To establish the share of Te replaced by Cl that gives ScSbTe2Se (R3m) a lattice parameter a of 4.01 Å, within 0.01 Å, a series of PBE+D3(BJ) calculations is run in VASP 6.6.1. Calculations are available only at 0, 7.14, 12.5 and 25 %.

The search begins at 25 %, where the result is 3.95 Å. A value that is too low at the very edge of the range leaves only one direction open. Accordingly, 7.14 % is tried next, with a result of 4.03 Å.

On a linear estimate from the last two points, the target would be met at about 11.6 %. A run at 12.5 %, the nearest setting available, gives 4.01 Å. The value is thus close enough to the target of 4.01 Å, and the search concludes.

All runs are listed in the following table in the order of their execution.

<table>
<tr><th>share replaced (%)</th><th>a (Å)</th></tr>
<tr><td>25</td><td>3.95</td></tr>
<tr><td>7.14</td><td>4.03</td></tr>
<tr><td>12.5</td><td>4.01</td></tr>
</table>